Screening point defects in crystals that contain lithium for a target substitution energy

Using MACE with MACE-MPA-0, candidates from 15 point defects in crystals that contain lithium are calculated one by one until one has a substitution energy of 1.24 eV within 0.20 eV. Each candidate's change in volume per atom, known from earlier calculations, is shown in the table.

<table>
<tr><th>candidate</th><th>crystal structure</th><th>defect</th><th>change in volume (%)</th></tr>
<tr><td>CaLi2SiO4</td><td>I-42m</td><td>Ge-doped, cell of 32 atoms</td><td>1.81</td></tr>
<tr><td>Li7Sn2</td><td>Cmmm</td><td>In-doped, cell of 36 atoms</td><td>1.12</td></tr>
<tr><td>SrLi4Se2Br2</td><td>P4/mmm</td><td>Cl-doped, cell of 36 atoms</td><td>-0.85</td></tr>
<tr><td>Li2Fe2AsP</td><td>P4mm</td><td>Se-doped, cell of 24 atoms</td><td>0.57</td></tr>
<tr><td>BaLiP</td><td>P-62m</td><td>Ge-doped, cell of 27 atoms</td><td>1.61</td></tr>
<tr><td>LiScS2</td><td>R-3m</td><td>Cl-doped, cell of 28 atoms</td><td>0.70</td></tr>
<tr><td>LiBr</td><td>I4/mmm</td><td>S-doped, +2% biaxial strain in the (001) plane, cell of 32 atoms</td><td>0.50</td></tr>
<tr><td>Li</td><td>hcp</td><td>Ga-doped, cell of 72 atoms</td><td>-1.52</td></tr>
<tr><td>NaLiFe2As2</td><td>P4mm</td><td>P-doped, cell of 24 atoms</td><td>-0.48</td></tr>
<tr><td>Li5NCl2</td><td>R-3m</td><td>C-doped, cell of 32 atoms</td><td>2.22</td></tr>
<tr><td>LiInTe2</td><td>I-42d</td><td>Sn-doped, cell of 32 atoms</td><td>0.23</td></tr>
<tr><td>Li4La2InTl</td><td>R-3m</td><td>Zn-doped, cell of 32 atoms</td><td>0.00</td></tr>
<tr><td>LiB2C4</td><td>Cmmm</td><td>N-doped, cell of 28 atoms</td><td>-1.56</td></tr>
<tr><td>LiPt2</td><td>cubic Laves</td><td>Cd-doped, cell of 24 atoms</td><td>0.83</td></tr>
<tr><td>Li7TaO6</td><td>R3</td><td>S-doped, cell of 56 atoms</td><td>3.33</td></tr>
</table>

The choice is guided by earlier results for point defects in crystals that contain lithium: where the change in volume per atom is larger, the substitution energy is mostly higher too. For S-doped Li7TaO6, the first candidate, the substitution energy is 3.78 eV. Since the result exceeds the target, In-doped Li7Sn2 follows, with a smaller change in volume per atom of 1.12 %, and yields 0.81 eV. From the last two results, a straight line points to a change in volume per atom near 1.44 %. Running Ge-doped BaLiP, at 1.61 %, gives 1.29 eV. This crystal is the one sought, matching 1.24 eV. The search ends after three runs.